**Determination of the pressure that yields a prescribed band gap in SnO (Cmce)**

Calculations with mBEEF in VASP 6.6.1 are used to find the pressure for which SnO (Cmce) attains a band gap of 1.691 eV, to within 0.030 eV. The geometries used here had been obtained beforehand by relaxation with HSE06+D3. The settings considered here are restricted to 0, 2, 4 and 6 GPa.

An initial run is made at 6 GPa and results in 1.084 eV.

The first calculation used the setting at one end of the range and gave a value below the target. The search was accordingly restricted to the remaining side, where 4 GPa yielded 1.226 eV.

The last step went in the right direction but not far enough, so 0 GPa is tried next. It gives 1.703 eV.

The required setting is 0 GPa, for which 1.703 eV is found.